Which of 10 crystals of space group Imma has a shear modulus of 94 GPa, within 3 GPa? The shear modulus is calculated with PET-OMat-S in UPET 0.3.1, one candidate at a time. The volume per atom of every candidate is already known from earlier calculations. The table lists these values.

```
candidate  volume per atom (Å³)
MgFePd                     15.9
TiZnNiO4                   10.9
ZnGeH6                     12.8
CoCu                       11.3
SrFePt                     19.5
LiSbTe2                    28.6
ZnSnH6                     14.9
FeCoB2                      7.9
ZnSiH6                     12.1
TiSnSe4                    25.7
```

Guide for the search: in earlier results for crystals of space group Imma, a larger volume per atom mostly came with a lower shear modulus.

For the first candidate, ZnSiH6, the result is 16 GPa. The result is too low. With a smaller volume per atom of 7.9 Å³, FeCoB2 is next and gives 141 GPa. From a straight line through the two latest results, the target lies at a volume per atom of roughly 9.5 Å³. We take TiZnNiO4, with 10.9 Å³, and obtain 71 GPa. Outcome of the search: no crystal found. The guiding rule, applied to the data collected, narrows the volume per atom of the wanted crystal to the range from 7.9 Å³ to 10.9 Å³. No candidate left untried has a volume per atom inside it. Closest so far: TiZnNiO4, at 71 GPa.